Here we have 10 crystals that contain silver. We want one whose band gap is 1.53 eV, give or take 0.07 eV. The runs use WC in GPAW, one candidate at a time. Before these calculations, all structures had been relaxed with HSE06. The known values of the mean atomic mass are these:

| candidate | mean atomic mass (u) |
|---|---|
| AlAgO2 (P6_3/mmc) | 41.71 |
| SrAg2S2 (I4_1/amd) | 73.50 |
| Ga2Ag2TeSe3 (C2) | 89.96 |
| InAgS2 (I-42d) | 71.70 |
| ScInAg2S4 (I-4) | 62.97 |
| AlGa3Ag4Te8 (C2) | 105.53 |
| AlGa3Ag4S8 (C2) | 57.76 |
| In2Ag2TeSe3 (C2) | 101.24 |
| ScAgS2 (I-42d) | 54.24 |
| Y2CuAgO4 (P-6m2) | 51.65 |

Earlier results hold a useful hint for crystals that contain silver. Those with a higher mean atomic mass tend to have a smaller band gap. So the mean atomic mass guides the search.

The first candidate is In2Ag2TeSe3. Its band gap comes out as 0.00 eV.

The result is too low. A crystal with a lower mean atomic mass should help. We choose AlGa3Ag4S8, at 57.76 u, and get 1.15 eV.

A linear estimate through the two most recent results gives a mean atomic mass of about 43.39 u. Of the candidates still available, AlAgO2 lies nearest at 41.71 u, and its result is 1.52 eV.

The result is close enough to 1.53 eV, and the search stops here.